Which of 12 crystals that contain scandium has a Young's modulus of 171 GPa, within 10 GPa? We calculate the Young's modulus one candidate at a time with PET-OMat-S in UPET 0.3.1.

We start from the mean nearest-neighbour distance of each candidate, which earlier calculations provide. These values appear in the table below.

| candidate | structure | mean nearest-neighbour distance (Å) |
|---|---|---|
| Li4ScNbN4 | P2/m | 2.05 |
| YSc2AlN4 | Pmmm | 2.19 |
| ScAl3Ga2N6 | C2/m | 2.05 |
| LaScCrGa6 | F-43m | 2.62 |
| ScAl2InN4 | P4/mmm | 2.16 |
| Sc3AlGa4S12 | R3 | 2.41 |
| ScZrHf2N | Cmcm | 2.39 |
| ScIn3O6 | R3 | 2.13 |
| ScAl2InN4 | Aem2 | 1.97 |
| ScAlB4 | Pmmm | 1.97 |
| Y4ScAs5 | I4/m | 2.84 |
| Sc3InB | Pm-3m | 2.54 |

We choose candidates using a trend from earlier results for crystals that contain scandium: where the mean nearest-neighbour distance is larger, the Young's modulus is mostly lower.

1. For Y4ScAs5, the first candidate, we get 118 GPa.
2. The value falls short, and Sc3InB (mean nearest-neighbour distance 2.54 Å, which is smaller) comes next, giving 117 GPa.
3. For Sc3InB, the value goes the wrong way, which shows that the mean nearest-neighbour distance is not all that counts. Since the value is too low, we try Sc3AlGa4S12, which has a smaller mean nearest-neighbour distance (2.41 Å). It gives 48 GPa.
4. The result for Sc3AlGa4S12 moves away from the target, against the rule of thumb, so the mean nearest-neighbour distance does not decide everything. We need a higher result, so we take ScIn3O6, with a smaller mean nearest-neighbour distance of 2.13 Å. The calculation gives 167 GPa.

The search therefore ends with this crystal as the one we are looking for.